To find the share of Ca replaced by Li at which Ca (fcc) has a lattice parameter a of 5.485 Å (within 0.060 Å), I ran a series of PET-OMAD-S calculations in UPET 0.3.1. The available settings are limited to 0, 25, 75 and 100 %, so the answer has to be taken from among these.

At 100 %, the calculation gives 4.325 Å.

An extreme setting was used first, and the value it produced is too low. The remaining options are all on one side, so the next run is at 75 %, with the result 4.713 Å.

Drawing a straight line through the two most recent points puts the target near 25 %, so the next run is at 25 %, the closest setting available, and it yields 5.260 Å.

A straight line through the last two runs reaches the target at about 4 %. The nearest available setting is 0 %, which gave 5.451 Å.

With the result inside the tolerance, the search stops at this point.